We look for the strain along [110] under uniaxial stress at which B2AsN (P-4m2) has a density of 4.715 g/cm³ (to within 0.009 g/cm³), using revPBE in Quantum ESPRESSO 7.5. Runs can be performed at -3, -1.5, 0, +1.5 and +3 %, but not at any intermediate setting.

Our first run is at +1.5 % and gives 4.672 g/cm³. Given that stretching a crystal usually lowers its density, we step from a result that is too low to 0 %. There we find 4.716 g/cm³. This is within the tolerance, so the search ends here after two runs.